### Minimum direct gap of ScGaInN3 (P3m1) as a function of strain along [1-100] under uniaxial stress

For ScGaInN3 (P3m1), the minimum direct gap is to be brought to 0.85 eV, within 0.01 eV, by choice of strain along [1-100] under uniaxial stress. Each run is a calculation with PBE in VASP 6.6.1. Admissible settings: 0, +0.75, +1.5 and +2.25 %. No intermediate values can be computed.

The first run, at 0 %, gives 0.92 eV.

The first run, made at the end of the available range, gave too high a value. This leaves the settings on one side only. Of these, +1.5 % is next, and it yields 0.85 eV.

The tolerance is met, so no further run is needed.